# Finding the pressure at which MgF2 (rutile) reaches a set minimum direct gap

I want the pressure that brings the minimum direct gap of MgF2 (rutile) to 6.68 eV, within 0.02 eV, and I find it through PBE calculations in SIESTA. Only the following settings can be used for a run: 0, 2, 4 and 6 GPa.

I start at 4 GPa, which gives 6.82 eV. Too high so far. I need a second point to see the direction, and the run at 0 GPa gives 6.55 eV. The straight line through the last two results crosses the target at about 1.9 GPa. At the nearest setting, 2 GPa, I get 6.69 eV. With that, the target is met and no further runs are needed.